For WMo3 (Pmma), we search for the strain along [001] under uniaxial stress that gives a density of 12.14 g/cm³, within 0.01 g/cm³, using PET-MAD-S 1.6 as implemented in UPET 0.3.1. We compute this quantity only at 0, +1.2, +2.4 and +3.6 %.

At 0 %, the calculation yields 12.35 g/cm³. The value so far is too high. Since stretching a crystal usually lowers its density, the next run uses +1.2 %, which gives 12.28 g/cm³. The straight line through the two most recent points crosses the target at roughly +3.6 %. Running at +3.6 %, as close as the settings allow, gives 12.14 g/cm³. This meets the target: +3.6 % gives 12.14 g/cm³.